The biaxial strain in the (001) plane giving AgMo (P4/mmm) a density of states near the Fermi level of 0.70 states/eV per atom (within 0.01 states/eV per atom) is sought. Each run uses r2SCAN+rVV10 in VASP 6.6.1. Geometry from a prior relaxation with PBEsol. Runs are available only at -1.2, 0, +1.2 and +2.4 %.

Run 1, at +2.4 %: 0.74 states/eV per atom.

Result of the first run is above the target. That run already sat at the limit of the range, so the search can only move one way. 0 % gives 0.67 states/eV per atom.

From a linear fit to the last two runs, target near +1.0 %. Closest setting +1.2 % gives 0.70 states/eV per atom.

That meets the tolerance. No further runs needed.